The aim of this part was to find the biaxial strain in the (001) plane at which the minimum direct gap of W2MoO9 (Cmmm) reached 1.08 eV, within 0.01 eV. To answer this, calculations were run with PW91 in SIESTA. All crystals had first been relaxed with PBEsol, and these structures were then used for the calculations. Runs were possible only at the settings -4.5, -3, -1.5 and 0 %, so the calculations were limited to these values.

A first run was made at 0 %. It gave 0.96 eV. Since the first run had been at the end of the available settings and its value was too low, the remaining candidates all lay on one side. Running −1.5 % next gave 1.04 eV.

The change went the right way but fell short of the target, so I went further, to −3 %. It gave 1.10 eV. Although the target of 1.08 eV fell between the results of −3 % and −1.5 %, neither of these neighbouring settings came within the tolerance, so the search found no setting. The nearest result was 1.10 eV, obtained with −3 %. Linear interpolation placed the target at roughly −2.5 %.

The runs were recorded in the table below in the same order as they were made.

| strain (%) | minimum direct gap (eV) |
|---|---|
| 0 | 0.96 |
| −1.5 | 1.04 |
| −3 | 1.10 |